## Data for Mg3Al2O6 (R3m): mean nearest-neighbour distance against pressure

The pressure at which the mean nearest-neighbour distance of Mg3Al2O6 (R3m) comes to 1.9203 Å, within 0.0020 Å, is sought. Calculations were performed with SevenNet-l3i5 in SevenNet. No settings other than 0, 4, 8 and 12 GPa were considered in the calculations.

A first run is made at 0 GPa. It gives 1.9364 Å. The next run used 8 GPa, which gave 1.9062 Å. This setting was chosen on the side indicated by physics, since pressure usually brings the atoms closer together and the preceding value was too high.

A linear estimate through the last two results gives about 4.3 GPa. The closest available setting, 4 GPa, is used next and yields 1.9207 Å. This value lies within the tolerance, so the search was concluded after three runs.